Searching among crystals that contain tungsten for a chosen density of states near the Fermi level

Calculations with PW91, run in SIESTA, are used here to find which of 11 crystals that contain tungsten has a density of states near the Fermi level of 0.448 states/eV per atom, within a tolerance of 0.020 states/eV per atom, testing one candidate at a time. The mean atomic mass needs no new calculation, since it is known for every candidate. Here it is.

| candidate | mean atomic mass (u) |
|---|---|
| NbWO5 (I4mm) | 51.0 |
| V2W2CN3 (Pmm2) | 65.4 |
| TiAlWC (P6_3mc) | 67.7 |
| TiAlW (Fmm2) | 86.2 |
| ReW (CsCl type) | 185.0 |
| VWO5 (I4mm) | 45.0 |
| ZrW2 (cubic Laves) | 153.0 |
| HfV2WN2 (P4mm) | 82.0 |
| NbW3 (Cmmm) | 161.1 |
| Cr7W (P2/m) | 68.5 |
| WClO2 (P4/mmm) | 62.8 |

Among crystals that contain tungsten, a higher mean atomic mass has mostly gone together with a higher density of states near the Fermi level in earlier results, and the search makes use of this. For NbWO5, tried first, the density of states near the Fermi level is 0.275 states/eV per atom. To bring the value up toward the target, we take HfV2WN2, with a higher mean atomic mass of 82.0 u. Its result is 0.560 states/eV per atom. Following a straight line through the latest pair of results gives a mean atomic mass of about 69.8 u. At 68.5 u, Cr7W is the closest candidate left, and it gives 0.727 states/eV per atom. The rule of thumb does not hold for Cr7W, whose result moved away from the target. Other things besides the mean atomic mass matter, so the search continues. To bring the value down toward the target, we take WClO2, with a lower mean atomic mass of 62.8 u. Its result is 0.399 states/eV per atom. The result is below the target. Turning to a crystal with a higher mean atomic mass, we pick TiAlWC (67.7 u) and get 0.439 states/eV per atom. This result is within the tolerance, and so this crystal is the answer to the search.